## Matching a desired longitudinal speed of sound within a set of crystals that contain rubidium

This search goes through 9 crystals that contain rubidium to find one with a longitudinal speed of sound of 2.900 km/s within 0.030 km/s. The calculations use PET-OMAD-S in UPET, one crystal at a time. The following table lists the volume per atom of each candidate, taken from earlier calculations.

```
candidate	volume per atom (Å³)
Rb4IF3 (Pm-3m)	32.424
Rb2HgO2 (I4/mmm)	23.944
CsRbCd8As6 (P2/m)	26.962
Rb4IBr3 (Pm-3m)	42.421
Rb4ICl3 (Pm-3m)	39.213
RbKBr2 (P4/mmm)	37.807
Rb4HgP2 (R-3m)	38.790
RbInSe2 (R-3m)	28.222
Cs3RbBr4 (Pm-3m)	45.061
```

For crystals that contain rubidium, previous results indicate that the longitudinal speed of sound is mostly lower where the volume per atom is larger. This trend is used to choose candidates.

A first calculation, for CsRbCd8As6, yields 3.186 km/s. Since the value is too high, the next candidate is Rb4IF3, with a larger volume per atom of 32.424 Å³. Its result is 2.918 km/s. This crystal is the one sought, and the search ends with two runs in total.